The question addressed was at which biaxial strain in the (0001) plane the density of In2AsN (P3m1) attains 6.257 g/cm³, within 0.008 g/cm³. It was answered by PBEsol calculations performed with VASP. Only the settings -1, -0.5, 0, +0.5 and +1 % can be used for the runs.

Initially, +1 % was used, and 6.138 g/cm³ was obtained.

A value that is too low has been obtained up to this point. Since stretching a crystal usually lowers its density, the setting +0.5 % is selected next, and the result is 6.179 g/cm³.

A linear estimate from the two most recent runs gives about −0.45 %. Since −0.5 % is the nearest available setting, it was used. The result was 6.260 g/cm³.

The target of 6.257 g/cm³ is thus met within the tolerance, and the search is ended after three runs.